We searched for the strain along [0001] under uniaxial stress that brings the mean nearest-neighbour distance of Zn2Cd2SeS3 (R3m) to 2.430 Å within 0.001 Å, calculating each setting with Stillinger-Weber in LAMMPS. Calculations are available only at -1.5, 0, +1.5 and +3 %, so the answer is limited to these settings.

Starting at 0 %, we obtain 2.423 Å.

It is known that stretching a crystal usually moves its atoms apart. As the value so far is too low, the search turned to +1.5 %, where the result was 2.430 Å. With this the target of 2.430 Å is met within the tolerance, and the search is complete.